This search looks for the strain along a shortest lattice vector under uniaxial stress that brings the mean nearest-neighbour distance of MgSnS2 (single layer) to 2.5014 Å within 0.0008 Å. All runs use PBE in GPAW. The available settings are 0, +1, +2 and +4 %, and runs at settings in between are not possible.

At +2 %, the first result is 2.4935 Å.

That is too low, and one run does not show which way to go, so a second run follows at 0 %. It gives 2.5020 Å. This lies within the tolerance, so the search ends here.